Let us find the biaxial strain in the (100) plane at which WMoSe2S2 (Cm) reaches a mean nearest-neighbour distance of 2.4321 Å, to within 0.0006 Å. We try settings one at a time, calculating each with SIESTA at the LDA level. Keep in mind that results can be obtained for -1, -0.5, 0, +0.5 and +1 % only, so those are the settings we can check.

The first run, at −0.5 %, gives 2.4337 Å. The value so far is too high. Since stretching a crystal usually moves its atoms apart, the next setting should be −1 %. It gives 2.4309 Å. The search ends without a match. The target of 2.4321 Å falls between −1 % and −0.5 %, two neighbouring settings, and neither is close enough. The better of them is −1 %, at 2.4309 Å. A straight line between their results crosses the target at about −0.79 %.